I looked for the share of Cl replaced by Br at which the lattice parameter a of LiCl (rock salt) reaches 5.3027 Å, within 0.0200 Å, by calculating it with PET-MAD-S 1.6 in UPET 0.3.1. Only 0, 25, 50, 75 and 100 % can be used as settings.

I started at 100 %, which gives 5.4694 Å. First run: an extreme setting, and the value is too high. There is nothing further out in that direction, so the search moves the other way. 50 % gives 5.3011 Å.

This is within the tolerance of the target, so I stopped the search here. An interpolation between the runs places exactly 5.3027 Å at about 50.5 %.